Among crystals of space group Cmcm that contain oxygen, a crystal with the wanted mean nearest-neighbour distance

We are looking among 15 crystals of space group Cmcm that contain oxygen for one with a mean nearest-neighbour distance of 1.7943 Å, to within 0.0100 Å. Each candidate is calculated separately with PBE in Quantum ESPRESSO 7.5. The table below lists the mean atomic mass of each candidate, which is already known.

```
candidate  mean atomic mass (u)
KLaCrO4                      42
LiVNiO4                      26
SrIrO3                       66
MnSO4                        25
SrTi2PbO6                    49
BaCoSeO                      73
Li4TiO4                      16
VInO4                        38
MgHf2O5                      58
MgTi2O4                      26
ZnGe2O5                      36
La3ReO8                      61
CaTi2O4                      29
TiFe2O5                      30
MgFe2O4                      29
```

Earlier results tell us that for crystals of space group Cmcm that contain oxygen, the mean nearest-neighbour distance is mostly larger when the mean atomic mass is higher. That guides the choice here. We start with MgFe2O4, which gives 2.0026 Å. Too high. The next candidate is MnSO4, with a lower mean atomic mass of 25 u, and it gives 1.5942 Å. Since we fell short, we look for a higher mean atomic mass. LiVNiO4, at 26 u, gives 1.7981 Å. That is within the tolerance, so this is the crystal we were looking for.